### Shear modulus across crystals of space group P3m1: a targeted search

The question is which of 13 crystals of space group P3m1 reaches a shear modulus of 51.01 GPa to within 6.00 GPa. Candidates are calculated one after another with PET-OMat-S in UPET. The candidates and their mean nearest-neighbour distance, as obtained in earlier calculations, are set out below.

```
candidate	mean nearest-neighbour distance (Å)
VCoRuSi6	2.3762
HfNbWC3	2.2340
Al2InSb3	2.7221
Al4In4Sb5As3	2.6755
Mg5HgTe4Se2	2.7156
Zn2SeS	2.3929
Zr3HfMn8	2.5844
ZrHf2C2N	2.2962
Li18Si5Ge3	2.5476
AlBAsN	1.8104
CuHgSeS	2.4162
Y2ScAlIn4N8	2.1311
Si3Sn2C5	1.9619
```

Earlier work on crystals of space group P3m1 shows that a larger mean nearest-neighbour distance is mostly found together with a lower shear modulus, and this is used to direct the search.

1. The calculation of HfNbWC3, as first candidate, yields 176.16 GPa.
2. The result exceeds the target. The next candidate therefore has a larger mean nearest-neighbour distance: Al2InSb3 (2.7221 Å), which gives 22.69 GPa.
3. Estimate (straight line through the last two results): mean nearest-neighbour distance about 2.6320 Å. Nearest remaining: Al4In4Sb5As3 (2.6755 Å). Result: 22.49 GPa.
4. For Al4In4Sb5As3 the value moved in the wrong direction. The mean nearest-neighbour distance is thus not the only factor, and further candidates are calculated. Since the value lies below the target, Zr3HfMn8 is chosen for its smaller mean nearest-neighbour distance of 2.5844 Å. Its result is 34.28 GPa.
5. A straight line through the last two results puts the target at a mean nearest-neighbour distance of about 2.4551 Å. Of the remaining candidates, CuHgSeS (2.4162 Å) comes nearest, and it gives 12.77 GPa.
6. Against the rule of thumb, CuHgSeS lies further from the target than before. The mean nearest-neighbour distance evidently does not decide the matter alone, and the search goes on. Since the value lies below the target, VCoRuSi6 is chosen for its smaller mean nearest-neighbour distance of 2.3762 Å. Its result is 49.45 GPa.

VCoRuSi6 meets the target of 51.01 GPa with 49.45 GPa, after six runs.